Finding a match in density of states near the Fermi level among films that contain nickel

I wanted one of 13 films that contain nickel with a density of states near the Fermi level of 0.438 states/eV per atom, within 0.060 states/eV per atom. The candidates were calculated one by one with LDA in VASP.

For each candidate, the mean nearest-neighbour distance is already available from earlier calculations:

| candidate | crystal structure | film | mean nearest-neighbour distance (Å) |
|---|---|---|---|
| ZrNiGe2(100) | Pmn2_1 | 7.9 Å | 2.4500 |
| NiRu2(111) | – | 13 Å, Ni at the surface | 2.5376 |
| NiSi(100) | Pnma | 5.0 Å | 2.2430 |
| Ni2SiGe(001) | P2_1 | 4.6 Å | 2.3080 |
| Al3Ni2(0001) | P-3m1 | 19.7 Å | 2.3916 |
| MnNi2Sb(110) | Heusler | 6.2 Å | 2.4892 |
| NiSnSb2(11-20) | R3m | 6.3 Å | 2.5623 |
| FeNi2Cu(001) | – | 8 Å, Fe at the surface | 2.3588 |
| NiRu(100) | C2/m | 4.2 Å | 2.4755 |
| Cd3NiO4(110) | – | 14 Å, Ni at the surface | 2.0361 |
| NiCu4(100) | C2/m | 7.1 Å | 2.4160 |
| FeNi(0001) | – | 8 Å, Fe at the surface | 2.4116 |
| Ni3CuPt2(001) | P2/m | 12.5 Å | 2.4939 |

Among films that contain nickel, the earlier data show mean nearest-neighbour distance and density of states near the Fermi level mostly rising together: a larger mean nearest-neighbour distance usually means a higher density of states near the Fermi level. The choice of candidates follows that. Cd3NiO4(110) comes first, at 0.340 states/eV per atom. That's too low, so next is a crystal with a larger mean nearest-neighbour distance: Ni2SiGe(001), at 2.3080 Å. It gives 0.419 states/eV per atom. This crystal fits 0.438 states/eV per atom, which means the search is over after two runs.